Among 11 crystals that contain sodium, one with a shear modulus of 73.52 GPa is sought. The tolerance is 4.00 GPa. Candidates are calculated one after another with LDA in VASP.

For each candidate, the volume per atom is already known from previous calculations. The table collects these values.

```
candidate	structure	volume per atom (Å³)
Na2S	antifluorite	21.63
Na4Ag4TeSe2S	I4mm	20.63
NaMoS3	cubic perovskite	20.23
NaLiTa2O6	Cmmm	11.33
Na3ICl2	P-6m2	24.15
NaLaTi2O6	Pmm2	11.28
Cs2NaAlF6	Fm-3m	14.70
NaAlGe	half-Heusler	20.30
Na2MgHg	P6_3/mmc	24.65
Na2TaNbO6	R3	11.53
NaRhO2	R-3m	10.31
```

Among crystals that contain sodium, a larger volume per atom mostly goes with a lower shear modulus. The search uses this to pick candidates.

1. Na2S is calculated first. It gives 20.15 GPa.
2. The target is higher than this. A smaller volume per atom is needed. Cs2NaAlF6, with 14.70 Å³, yields 24.12 GPa.
3. This is below the target. The next crystal is NaLaTi2O6, whose volume per atom of 11.28 Å³ is smaller. It gives 102.83 GPa.
4. A linear estimate gives about 12.55 Å³ for the volume per atom. Among the remaining crystals, Na2TaNbO6 at 11.53 Å³ is nearest. It gives 75.44 GPa.

This is within the tolerance. This crystal is the one sought.